# Tuning the lattice parameter a of InBi3S6 (R3m) by pressure

Task: find the pressure at which InBi3S6 (R3m) has a lattice parameter a of 3.924 Å ± 0.002 Å, using HSE06+D3 in VASP 6.6.1. Runs can be done only at 0, 0.5, 1 and 1.5 GPa.

At 0 GPa, the first result is 3.947 Å. So far the result is too high, and pressure usually shortens the lattice parameters. The search therefore moves to 1 GPa and obtains 3.929 Å.

From a straight line through the last two points, the target lies at about 1.28 GPa. At 1.5 GPa, the nearest available setting, the run gives 3.921 Å. The search ends without a match. 1 GPa and 1.5 GPa are adjacent settings whose results bracket 3.924 Å, but neither is within the tolerance. Closest: 1.5 GPa, giving 3.921 Å. A straight line between the two reaches the target near 1.31 GPa.